Which of 12 crystals that contain sulfur has a mean nearest-neighbour distance of 2.46 Å, within 0.02 Å? The mean nearest-neighbour distance is calculated for one candidate at a time with PBEsol in VASP. The following table gives the mean atomic mass of every candidate, which is known in advance.

| candidate | mean atomic mass (u) |
|---|---|
| Ba2Se3S (P1) | 90.6 |
| In2CuAsS2 (I-4m2) | 72.0 |
| CdCu2GeS4 (Aem2) | 55.0 |
| Mg3Cd2Hg5TeSeS8 (Pm) | 88.2 |
| Zr2HfTiS8 (Pmm2) | 55.4 |
| BaAg2S2 (I4/mmm) | 83.4 |
| InAuSeS (R3m) | 105.7 |
| MgZn2HgS4 (Pm) | 60.5 |
| HfTi7S8 (P-6m2) | 48.1 |
| AlGaCdS4 (I-4) | 48.2 |
| Ba2NiWS6 (Fm-3m) | 71.0 |
| GaCuHg2S4 (Aem2) | 82.8 |

Previous results for crystals that contain sulfur point to a common trend, in which candidates with a higher mean atomic mass mostly have a larger mean nearest-neighbour distance. This trend is used to pick the next candidate.

For the first candidate, BaAg2S2, the calculation gives 2.76 Å. To bring the value down, the next candidate should have a lower mean atomic mass. The choice is HfTi7S8, at 48.1 u, which gives 2.45 Å. This value matches 2.46 Å within the tolerance, so this crystal is the one that was looked for.